Which biaxial strain in the (001) plane gives the target density for VRuO4 (Cmmm)

I wanted to find the biaxial strain in the (001) plane at which VRuO4 (Cmmm) had a density of 5.900 g/cm³, to within 0.009 g/cm³, and ran PBEsol calculations in SIESTA to find it. The calculations could only be run at -1, 0, +1 and +2 %.

At 0 %, the first result was 6.028 g/cm³. With the result too high, I used the fact that stretching a crystal usually lowers its density to pick the side of the next step. +1 % gave 5.967 g/cm³. From a linear estimate based on the last two runs, the target lay at about +2.1 %. I used +2 %, the nearest setting available, and got 5.900 g/cm³. With that run inside the tolerance, the search was complete after three runs.